Among 11 crystals that contain indium, we look for one with a Debye temperature of 241 K, within 9 K. The Debye temperature is calculated with SevenNet-l3i5 using SevenNet, for one candidate after another.

The following table shows the mean nearest-neighbour distance of the candidates, as found in earlier calculations.

| candidate | structure | mean nearest-neighbour distance (Å) |
|---|---|---|
| Ga3InSb4 | P-43m | 2.713 |
| In2Cu2SeS3 | C2 | 2.383 |
| Ga4In2Sb4AsP | Pm | 2.576 |
| InTlSeS | R3m | 2.866 |
| Ti5In2CoN2 | I4/mmm | 2.226 |
| AlIn3Cu4O8 | C2/m | 1.920 |
| In2AsP | Pm | 2.610 |
| Zn2GaIn3O8 | Cm | 2.029 |
| AlInCu2O4 | P-3m1 | 1.912 |
| In2CdSnO6 | P-6m2 | 2.098 |
| GaInCdSe4 | I-4 | 2.518 |

Among crystals that contain indium, earlier results show a general pattern: where the mean nearest-neighbour distance is larger, the Debye temperature is mostly lower. This helps guide the search.

We begin with AlInCu2O4. Its Debye temperature comes out as 423 K.

This is above the target. A larger mean nearest-neighbour distance should help. Ga4In2Sb4AsP has a mean nearest-neighbour distance of 2.576 Å, and its result is 210 K.

Joining the last two results with a straight line points to a mean nearest-neighbour distance near 2.479 Å. The closest remaining candidate is GaInCdSe4, at 2.518 Å, which yields 189 K.

The rule of thumb does not hold for GaInCdSe4, whose result lies further from the target. Clearly more than the mean nearest-neighbour distance counts here, and we continue. As the value falls short of the target, a crystal with a smaller mean nearest-neighbour distance is chosen next. This is In2Cu2SeS3, at 2.383 Å, and the result is 241 K.

That is close enough to 241 K, and the search ends with this crystal.